Search over biaxial strain in the (001) plane for a prescribed in-plane stress in Al3Ga2In3P8 (Cm)

Calculations with r2SCAN in VASP 6.6.1 were used to find the biaxial strain in the (001) plane that brings the in-plane stress of Al3Ga2In3P8 (Cm) to 2.550 GPa within 0.300 GPa. Within this data set, the setting takes the values -1.5, -0.75, +0.75 and +1.5 % only.

A first run was made at +0.75 %. It gives 1.229 GPa. Because more stretching needs more tensile stress and the present value is too low, setting +1.5 % was taken next. It gave 2.413 GPa. This meets the target within the tolerance, so the search terminates.